Among 12 crystals that contain nitrogen, we look for a band gap of 2.4 eV with a tolerance of 0.2 eV. The band gap of each candidate is calculated with LDA in the unnamed plane-wave code, one at a time. Earlier calculations give the volume per atom of each candidate, as listed below.

| candidate | structure | volume per atom (Å³) |
|---|---|---|
| W3N4 | Pm-3m | 10.3 |
| Zr2N | rutile | 15.4 |
| GaAlN2 | Cm | 10.6 |
| Ta2N | P-31m | 12.8 |
| AlN | P6_3/mmc | 9.5 |
| GaN | zinc blende | 11.1 |
| ScGa7N8 | Fmm2 | 11.0 |
| AlN | P1 | 10.2 |
| Al2InN3 | Cmc2_1 | 11.6 |
| YN | rock salt | 14.0 |
| BN | R3m | 8.7 |
| Cu3N | Pm-3m | 12.9 |

To decide which candidate to try, we use what is known about crystals that contain nitrogen. Earlier results show that those with a larger volume per atom mostly have a smaller band gap.

Candidate 1 is GaAlN2, with a calculated band gap of 3.2 eV.

To lower the result, we choose a larger volume per atom. The candidate Al2InN3 (11.6 Å³) gives 2.5 eV.

This crystal meets the target of 2.4 eV within the tolerance. The search ends here, after two runs.